**In search of the right strain along [001] under uniaxial stress: the transverse strain of PtMo (Pmma)**

For PtMo (Pmma), I searched for the strain along [001] under uniaxial stress that sets its transverse strain to -0.108 %, within 0.020 %, using r2SCAN in VASP 6.6.1. I could only run the calculations at -1, -0.5, +0.5 and +1 %, so the answer has to come from those settings.

At -0.5 %, the result is 0.124 %. So far the value was too high. It is well established that a crystal that is stretched in one direction usually shrinks across it, so the next setting to try was +1 %, and it gave -0.241 %.

Drawing a straight line through the last two results, I expect the target near +0.45 %. I ran the closest available setting, +0.5 %, and got -0.122 %. That is close enough to the target of -0.108 %, so the search ends after three runs.